**A search among crystals that contain silicon for a given Debye temperature**

Calculations with MACE-MPA-0+D3(BJ) in MACE are made one candidate at a time to find which of 10 crystals that contain silicon has a Debye temperature of 307.42 K, within 20.00 K. The mean atomic mass of each candidate is already known and is listed below.

```
candidate      structure  mean atomic mass (u)
HfSiO4            Pmn2_1                 45.10
CuSiAsS              R3m                 49.65
Ca3MgSi2           Pn-3m                 33.45
ZrHfSiGeO8         I-4m2                 41.54
Zn4Si3GeSb8          P-4                 87.03
ZrSi2Ge4SnO16         Cm                 33.86
Hf3Si3N8              R3                 52.27
In2SiGeO7             Cm                 40.21
Ag2HgSiTe4         I-42m                119.35
Si3Pb3N8             P-6                 58.42
```

The choice of candidates follows a trend seen in earlier results for crystals that contain silicon, where a higher mean atomic mass mostly goes with a lower Debye temperature.

1. The calculation for ZrHfSiGeO8, chosen first, gives a Debye temperature of 563.95 K.
2. This is above the target, so the next candidate has a higher mean atomic mass: Zn4Si3GeSb8, with a mean atomic mass of 87.03 u. It gives 204.75 K.
3. Since the value falls short of the target, a crystal with a lower mean atomic mass is chosen next. This is Si3Pb3N8, at 58.42 u, which gives 296.19 K.

The search ends here, since this crystal meets the target within the tolerance.